**Share of Cl replaced by Te required for a given lattice parameter b in BeCl2 (Ibam)**

Calculations (SevenNet-l3i5+D3(BJ), SevenNet) are used to find at which share of Cl replaced by Te the lattice parameter b of BeCl2 (Ibam) equals 10.4529 Å, to within 0.0400 Å. The available settings are limited to 0, 5, 12.5 and 25 %.

At 25 %, 10.6615 Å is obtained. Since the first run, at the outermost setting, came out too high, the search is confined to the settings on one side of it. The next run, at 12.5 %, gave 10.4390 Å. The value is within the tolerance, and the search was stopped here, after two runs.